For TiSe2 (single layer), the mean nearest-neighbour distance depends on biaxial strain in its plane. The aim is a value of 2.5257 Å, within 0.0010 Å. The calculations are done with PBEsol in VASP 6.6.1. The settings at which a calculation may be performed are restricted to -1.2, 0, +1.2 and +2.4 %.

The search begins at 0 %. There the value is 2.5337 Å. So far the result was too high. It is known that stretching a crystal usually moves its atoms apart. That pointed to -1.2 % as the next setting. The run gave 2.5259 Å. The target is met within the tolerance. That ends the search after two runs.